The aim here is to find the biaxial strain in the (0001) plane at which InN (wurtzite) has a volume per atom of 16.156 Å³, within 0.030 Å³, using PET-OMat-S+D3(BJ) calculations in UPET. The permitted settings are fixed at 0, +1, +2 and +3 %, and no other values can be requested.

A first calculation at 0 % returns 15.750 Å³.

Because stretching a crystal usually gives it more volume and the current value is too low, the workflow selects +1 % as the next setting. It returns 15.941 Å³.

Drawing a straight line through the two most recent points suggests about +2.1 %. The closest setting that can be used is +2 %, yielding 16.137 Å³.

That is within the tolerance of the target value, and no further runs are needed.